This section determines the strain along [100] under uniaxial stress required for Ni4Si3Ge (Pm) to reach a mean nearest-neighbour distance of 2.315 Å within 0.001 Å. All runs were performed in VASP at the PBE level. No settings other than 0, +1, +2 and +3 % are accessible in the calculations.

At 0 %, the first calculation yielded 2.304 Å.

As the result is too low and stretching a crystal usually moves its atoms apart, the search was moved accordingly. With +2 %, 2.312 Å was obtained.

From a straight line through the last two points, the target is expected at approximately +2.8 %, so the nearest available setting, +3 %, was used next, giving 2.315 Å.

This lies within the tolerance, and the search was completed.